**Setting the electron affinity of CdGeBr6 (single layer) by share of Br replaced by Cl**

The target is an electron affinity of 4.63 eV for CdGeBr6 (single layer), within 0.03 eV. To find the share of Br replaced by Cl that gives it, runs with HSEsol in VASP 6.6.1 were made. All calculations use structures relaxed beforehand with PBEsol. Runs are restricted to 0, 33.3, 66.7 and 100 %, and no intermediate settings can be computed.

Starting at 33.3 %, the calculation yields 5.00 eV.

One run leaves the direction open, and the value is too high. The second run, at 66.7 %, gives 4.83 eV.

Right direction, not far enough. Going further, to 100 %, gives 4.65 eV.

With this, the search is complete after three runs.